# Finding the share of Al replaced by In at which Al3Ni (R-3m) reaches a chosen lattice parameter a

For Al3Ni (R-3m), the question is what share of Al replaced by In gives a lattice parameter a of 4.96 Å, within 0.05 Å. Runs at different settings were calculated in UPET with PET-OMat-S. No settings other than 0, 33.3, 50, 83.3 and 100 % can be used in the calculations.

A first run is made at 33.3 %, and it gives 5.19 Å. So far the value is too high, and one run cannot tell which way to go. The second run, at 83.3 %, gives 5.71 Å. A straight line through the last two runs reaches the target at about 11 %. The nearest setting available is 0 %, which gives 4.93 Å. Since this lies within the tolerance, no further runs are needed.